This section shows how the pressure needed for a mean nearest-neighbour distance of 1.9298 Å in LuYAl2O6 (I-42m) can be found by calculation. We accept a deviation of 0.0020 Å and use PBE in VASP. Only the settings 0, 5, 10, 15 and 20 GPa are available for the calculations.

Our starting point is 0 GPa, which gives 1.9672 Å. The value so far is too high. We know that pressure usually brings the atoms closer together, so the next setting to try is 10 GPa. It gives 1.9406 Å. If we draw a straight line through the last two runs, it meets the target at roughly 14.1 GPa. We therefore take the nearest available setting, 15 GPa, and obtain 1.9289 Å. The value agrees with the target of 1.9298 Å within the tolerance, which concludes the search after three runs.

For reference, every run from the preceding steps is collected in the following table, in the order of execution.

```
pressure (GPa)  mean nearest-neighbour distance (Å)
0                                            1.9672
10                                           1.9406
15                                           1.9289
```